Screening of crystals of space group P3m1 by elastic constant C12

This search looked among 9 crystals of space group P3m1 for one with an elastic constant C12 of 39 GPa, within 8 GPa, calculating one candidate after another with SevenNet-0 in SevenNet 0.13.0.

Earlier calculations had already given the mean nearest-neighbour distance of every candidate. These values are listed below.

| candidate | mean nearest-neighbour distance (Å) |
|---|---|
| FeCo4Ni | 2.45 |
| CrMoN2 | 2.06 |
| Fe2Co5Ni3 | 2.42 |
| GaInSb2 | 2.75 |
| InBP2 | 2.12 |
| Al2Ga3InP6 | 2.39 |
| Co6Ni5Ru3 | 2.49 |
| Al2Ga3InN6 | 1.95 |
| Co2Ni2SiGe | 2.35 |

Among crystals of space group P3m1, earlier results had shown that the elastic constant C12 was mostly lower where the mean nearest-neighbour distance was larger. The candidates were picked with this in mind. The first candidate was CrMoN2, with an elastic constant C12 of 237 GPa. Since the value exceeded the target, GaInSb2, with its larger mean nearest-neighbour distance of 2.75 Å, was taken next, giving 28 GPa. This was too low, so a crystal with a smaller mean nearest-neighbour distance came next: Co6Ni5Ru3, whose mean nearest-neighbour distance was 2.49 Å. It gave 212 GPa. Search stopped after three runs. The results and the guiding rule placed the mean nearest-neighbour distance of the wanted crystal between 2.49 Å and 2.75 Å. No candidate left untried had a mean nearest-neighbour distance in that interval. Closest result: GaInSb2, with 28 GPa.